Here the task was to find, among 13 crystals that contain sulfur, a crystal with a maximum zone-centre phonon frequency without LO shift of 302.2 cm⁻¹ (tolerance 7.0 cm⁻¹). We worked through them one by one with LDA calculations in CP2K.

The table below gave the mean atomic mass of each candidate, known before the search started.

| candidate | structure | mean atomic mass (u) |
|---|---|---|
| GaSBr | Pmmn | 60.56 |
| Cd3SeS2 | P3m1 | 80.05 |
| Ga2CuPS2 | I-4m2 | 49.68 |
| SnPbSeS | R3m | 109.24 |
| Cd2TeS | P4/mmm | 96.12 |
| RbScS2 | R-3m | 48.64 |
| CaZnSeS | R3m | 54.12 |
| Cu2ZnSnS4 | I-42m | 54.93 |
| CuS2 | R-3m | 42.56 |
| MgCd2SeS2 | P3m1 | 65.37 |
| GaS | R-3m | 50.89 |
| Zn3Hg2SeS4 | Imm2 | 80.45 |
| ZnCuAgSnS4 | I-4 | 60.47 |

The choice was guided by earlier results for crystals that contain sulfur, where those with a higher mean atomic mass mostly had a lower maximum zone-centre phonon frequency without LO shift.

The search began with MgCd2SeS2, at 345.8 cm⁻¹. Since the result was above the target, we moved to a higher mean atomic mass and took Cd3SeS2 (80.05 u), which gave 298.0 cm⁻¹. That matched the target of 302.2 cm⁻¹, and the search ended after two runs.